Target: a formation energy of −0.7733 eV/atom within 0.0800 eV/atom, among 14 crystals of space group I-42m. Each candidate is calculated in turn with SevenNet-l3i5 in SevenNet 0.13.0.

The table lists the volume per atom of each candidate, as obtained in earlier calculations.

| candidate | volume per atom (Å³) |
|---|---|
| NaScSn2O6 | 12.4 |
| ZrHf3S8 | 20.8 |
| RbLaSn2O6 | 14.0 |
| Fe2CoNi5Pt8 | 13.3 |
| MgZn3Te4 | 30.8 |
| Ba6SiGeO10 | 17.7 |
| SrCaPb2S6 | 28.0 |
| KLaSn2O6 | 13.7 |
| CdCu2SnS4 | 21.8 |
| ZrHf3Se8 | 24.0 |
| TiAl2PbO6 | 10.3 |
| SrCdPb2S6 | 28.1 |
| CsLaSn2O6 | 14.5 |
| NaLaSn2O6 | 13.3 |

Earlier results for crystals of space group I-42m show that a larger volume per atom mostly goes with a higher formation energy. This guides the choice among the candidates. ZrHf3Se8 comes first and gives −1.0678 eV/atom. Since the value is too low, the search moves to a larger volume per atom: SrCaPb2S6 (28.0 Å³), giving −0.8207 eV/atom. This crystal meets the target −0.7733 eV/atom within the tolerance and ends the search after two runs.